## MgTiO3 (R-3): setting the minimum direct gap by changing the pressure

At which pressure does the minimum direct gap of MgTiO3 (R-3) reach 5.10 eV, within 0.01 eV? Calculations with HSE03 in VASP 6.6.1 answer this. These calculations start from structures relaxed with a different method, PBEsol. Only the values 0, 2.5, 5 and 10 GPa can be sampled in the calculations.

The starting point is 5 GPa. It gives 5.04 eV. The value is too low. A second run, at 0 GPa, is needed to see which way to go. It gives 4.98 eV.

A straight line through the last two runs reaches the target at about 10.0 GPa. The nearest available setting is 10 GPa, which gives 5.10 eV. This value is close enough to the target. The search is complete after three runs.